Calculations with PBE in VASP are made for one candidate at a time, to find which of 9 crystals of space group C2/c has an effective hole mass of 0.7 mₑ within 0.1 mₑ.

Values of the band gap, obtained in earlier calculations, are given for each candidate in the following table.

| candidate | band gap (eV) |
|---|---|
| TaNbH2O6 | 3.7 |
| Zn2As3I | 0.9 |
| Ca3Ga2N4 | 1.9 |
| ScGaInN3 | 1.5 |
| Ca3In2N4 | 0.8 |
| Si5C3 | 0.4 |
| La2SO6 | 4.8 |
| NaBiO2 | 1.2 |
| ScInN2 | 1.5 |

Earlier results for crystals of space group C2/c indicate that a larger band gap mostly comes with a larger effective hole mass, and the candidates are chosen with this in mind.

For Ca3In2N4, taken first, the effective hole mass is found to be 0.4 mₑ.

The result falls short of the target, and a candidate with a larger band gap is therefore chosen, namely NaBiO2 (1.2 eV). It yields 0.7 mₑ.

This crystal is therefore the one sought, and the search is ended.